Which of 15 cadmium-doped crystals has a change in volume per atom of 1.655 %, within 0.100 %? Candidates are run in turn with PET-OMAD-S in UPET. The distance to the site's neighbours of each candidate is known from earlier calculations and is listed below.

\begin{tabular}{lrrr}
\hline
candidate & crystal structure & defect & mean distance to neighbours (Å) \\
\hline
NbZn3 & Cu3Au type & Cd-doped, cell of 32 atoms & 2.8009 \\
Li2AlGa2Ge & Cm & Cd-doped, cell of 24 atoms & 2.7418 \\
LiZnN & half-Heusler & Cd-doped, cell of 48 atoms & 2.2672 \\
AlPt & P2\_13 & Cd-doped, cell of 32 atoms & 2.7284 \\
La2Zn2SbAsO2 & P4mm & Cd-doped, cell of 32 atoms & 2.8715 \\
TiTaAl4 & Amm2 & Cd-doped, cell of 36 atoms & 2.8357 \\
Na2CaOF2 & P4/mmm & Cd-doped, cell of 24 atoms & 2.2591 \\
In3Pd2 & P-3m1 & Cd-doped, cell of 30 atoms & 2.7745 \\
Al2In2Sb3As & R3m & Cd-doped, cell of 32 atoms & 2.7335 \\
TiPd2WSi4 & P4/mmm & Cd-doped, cell of 32 atoms & 2.8701 \\
GaIn3N4 & Pm & Cd-doped, cell of 32 atoms & 2.2526 \\
AlCuSn2O6 & R3 & Cd-doped, cell of 40 atoms & 2.2511 \\
AlGa2Sb2As & P3m1 & Cd-doped, cell of 24 atoms & 2.6941 \\
ZrTiInN & P-6m2 & Cd-doped, cell of 32 atoms & 3.0635 \\
Al2InN3 & P3m1 & Cd-doped, cell of 36 atoms & 2.2423 \\
\hline
\end{tabular}

Among cadmium-doped crystals, a larger distance to the site's neighbours has mostly gone with a smaller change in volume per atom in earlier results, and the search uses this to choose the next candidate.

1. The first candidate is Cd-doped GaIn3N4. Its change in volume per atom comes out as 2.037 %.
2. The value exceeds the target. Next is Cd-doped LiZnN, which has a larger distance to the site's neighbours (2.2672 Å). Result: 3.563 %.
3. The value for Cd-doped LiZnN went the wrong way, which shows that distance to the site's neighbours is not all that counts. The search proceeds. Since the result is above target, Cd-doped Li2AlGa2Ge is chosen for its larger distance to the site's neighbours of 2.7418 Å. It gives 1.592 %.

That matches the target of 1.655 %, so this crystal is the one sought. The search is complete after three runs.